**Target elastic constant C12: a search over crystals that contain phosphorus**

Which of 8 crystals that contain phosphorus has an elastic constant C12 of 30.04 GPa, within 0.70 GPa? The elastic constant C12 is calculated one candidate at a time with LDA in SIESTA.

The volume per atom of each candidate is known from earlier calculations:

| candidate | volume per atom (Å³) |
|---|---|
| Zn2PI (P3m1) | 24.20 |
| Mg2PI (P3m1) | 28.99 |
| GaInP2 (R3m) | 22.44 |
| Be2PI (P3m1) | 19.25 |
| CaP2C (R-3m) | 25.35 |
| AlP (zinc blende) | 20.18 |
| GaInP2 (P-4m2) | 22.44 |
| Ca2PI (P3m1) | 30.65 |

Among crystals that contain phosphorus, earlier results link a larger volume per atom to a lower elastic constant C12 in most cases. We use this to choose.

A first calculation on GaInP2 (R3m) gives 46.44 GPa. The value is above the target, so we pick a larger volume per atom. Mg2PI has 28.99 Å³ and gives 36.62 GPa. Too high. Next is Ca2PI, whose volume per atom is larger at 30.65 Å³. The result is 21.98 GPa. The search ends without a match. Based on the results so far and the search rule, the wanted crystal should have a volume per atom between 28.99 Å³ and 30.65 Å³. No untried candidate falls in that range. The closest result was for Mg2PI, at 36.62 GPa.